Which of these 12 films with (11-20) faces has an electron affinity of 3.99 eV, within 0.06 eV? I calculated the electron affinity one candidate at a time with PBE in Quantum ESPRESSO. For each candidate, the band gap from earlier calculations is as follows.

```
candidate           crystal structure                    film  band gap (eV)
Al2AsP(11-20)                    P3m1                   5.9 Å           1.09
Si2GeC(11-20)                    P3m1                   7.0 Å           0.25
MgZnSe2(11-20)                   P3m1                   6.2 Å           2.45
In2SbAs(11-20)                   P3m1                   4.5 Å           1.57
AlGaO3(11-20)                     R3c                   4.9 Å           1.95
AlInP2(11-20)                     R3m                   6.1 Å           0.67
Al3B3AsN5(11-20)                    –  9 Å, As at the surface           1.51
Al3Ga2As2P3(11-20)                R3m                   4.0 Å           1.97
Mg2SeS(11-20)                     R3m                   4.1 Å           3.24
GaCuS2(11-20)                    P3m1                   7.6 Å           0.82
BaSrO2(11-20)                    R-3m                   3.8 Å           1.84
AlGa4As5(11-20)                   R3m                   4.1 Å           1.64
```

Guide for the choice: in earlier results for films with (11-20) faces, those with a larger band gap mostly have a smaller electron affinity. The first run is for In2SbAs(11-20): 3.55 eV. That's too low, so next is a crystal with a smaller band gap: Al2AsP(11-20), at 1.09 eV. It gives 4.47 eV. The last two results, joined by a straight line, point to a band gap of about 1.34 eV. Among the candidates left, Al3B3AsN5(11-20) is nearest, with 1.51 eV, and gives 3.64 eV. Nothing found after three runs. The goal was 3.99 eV, and the results point to a band gap somewhere between 1.09 eV and 1.51 eV. No candidate left to try sits in that range. The nearest value came from Al3B3AsN5(11-20), with 3.64 eV.